We search for the biaxial strain in the (11-20) plane that brings the density of Ga2In5As3P4 (R3m) to 4.61 g/cm³. The tolerance is 0.01 g/cm³. All runs use PET-OMat-S in UPET. Runs are possible only at 0, +1, +2 and +3 %.

The first run, at 0 %, gives 4.81 g/cm³. So far the result is too high. Since stretching a crystal usually lowers its density, the next run uses +2 %. The result is 4.68 g/cm³. Drawing a straight line through the last two results gives about +3.1 %. The nearest setting we can use is +3 %. There the value is 4.61 g/cm³. The tolerance is met, so the search ends. It took three runs in total.